For Zn4SeS3 (P3m1), I want the thickness of a film with (11-20) faces that puts the minimum direct gap at 3.063 eV, within 0.030 eV. The runs use r2SCAN in the unnamed code. I can give results for 3.8, 5.7, 7.7 and 9.6 Å only, since these are the settings at which runs are possible.

I start at 3.8 Å, which gives 3.539 eV.

At the extreme setting used first, the computed value is too high. The remaining settings lie on a single side, and 7.7 Å is taken next. It gives 3.059 eV. It meets the target of 3.063 eV within the tolerance, so I made no further runs.